Using PBEsol in the unnamed plane-wave code, I search for the isotropic strain at which the band gap of HfS2 (CdI2 type) equals 0.54 eV, within 0.03 eV. I can only run the calculation at the following settings: -3, -2, -1.5, -1, -0.5, 0, +0.5, +1, +1.5, +2 and +2.5 %.

My first run is at 0 %. The result is 0.45 eV. Since the result lies below the target and one run says nothing about the direction, I add a run at +0.5 %, which gives 0.53 eV. With this I have reached 0.54 eV within the tolerance, after two runs in all.